The aim is to find, among 12 crystals that contain potassium, one with a formation energy of -1.03 eV/atom within 0.04 eV/atom. Candidates are calculated one by one using r2SCAN in VASP.

The candidates and their mean nearest-neighbour distance, as found in earlier calculations, are as follows.

| candidate | mean nearest-neighbour distance (Å) |
|---|---|
| KNaTeO3 (P3) | 2.09 |
| KSnI3 (cubic perovskite) | 3.37 |
| K2TeCl6 (P2_1/c) | 2.69 |
| K2SnI4BrCl (I4mm) | 2.98 |
| KPbBr3 (cubic perovskite) | 3.20 |
| RbKNb2O6 (P4/mmm) | 2.17 |
| K3PCl6 (Fm-3m) | 2.73 |
| KLuS2 (R-3m) | 2.82 |
| K2WCl6 (Fm-3m) | 2.61 |
| K4ZnAs2 (R-3m) | 2.91 |
| K2LiF6 (P-62m) | 2.20 |
| KScSn2O6 (P4/mmm) | 2.15 |

Among crystals that contain potassium, a larger mean nearest-neighbour distance has mostly gone with a higher formation energy in earlier results. The search uses this to decide which candidate to try.

1. The first candidate is KLuS2, with a calculated formation energy of -2.15 eV/atom.
2. As the value falls short of the target, a crystal with a larger mean nearest-neighbour distance is chosen next. This is KSnI3, at 3.37 Å, and the result is -1.06 eV/atom.

That matches the target within the tolerance, and the search stops.